Among 9 crystals that contain aluminium, we look for one whose band gap equals 8.7 eV to within 0.1 eV. The band gap is calculated with SCAN in GPAW 26.7.0, one candidate after another. The table below gives the mean nearest-neighbour distance of every candidate, taken from earlier calculations.

\begin{tabular}{lrr}
\hline
candidate & structure & mean nearest-neighbour distance (Å) \\
\hline
SrAl2Si2 & P-3m1 & 2.6527 \\
AlF3 & ReO3 type & 1.7953 \\
GaAlP2 & P2/m & 2.3007 \\
GaAlP2 & P3m1 & 2.3678 \\
TiAlAgIr & F-43m & 2.6876 \\
InAlSb2 & P3m1 & 2.7026 \\
LiAlSe2 & I-42d & 2.4331 \\
AlGaIn2N4 & P3m1 & 1.9790 \\
ZrAlCu2 & Heusler & 2.6782 \\
\hline
\end{tabular}

Within crystals that contain aluminium, earlier results show that a smaller band gap is mostly found together with a larger mean nearest-neighbour distance, and we let this guide the choice.

The search opens with GaAlP2 (P3m1), whose calculated band gap is 1.8 eV.

To raise the result, a candidate with a smaller mean nearest-neighbour distance is selected: AlF3 (1.7953 Å), giving 8.6 eV.

This crystal thus meets the target of 8.7 eV within the tolerance, and the search is complete after two runs.